# Searching crystals of space group P-3m1 that contain tin for a target elastic constant C12

Among 11 crystals of space group P-3m1 that contain tin, the one with an elastic constant C12 of 24.41 GPa, within 3.00 GPa, is sought. The elastic constant C12 is calculated for one candidate at a time, with PBEsol in VASP.

Values of volume per atom from earlier calculations are available for all candidates. They are shown here.

```
candidate	volume per atom (Å³)
NiPdSn2	18.2
Si3Sn	23.3
SnPb2Se3	27.6
Ce2SnO6	12.5
NiAgSn2	19.3
SnPb2S3	25.0
CuAgSn2	20.3
BaSn2	34.6
GeSn	28.6
GeSn2S3	22.1
BaSnP2O8	14.8
```

For crystals of space group P-3m1 that contain tin, earlier results indicate that a larger volume per atom mostly goes with a lower elastic constant C12. The candidates are chosen with this in mind. The first choice is Si3Sn, with a result of 52.60 GPa. Too high a value is found. Next comes SnPb2Se3, whose volume per atom is larger, at 27.6 Å³. The result is 26.52 GPa. This crystal meets the requirement. The search is finished after two runs.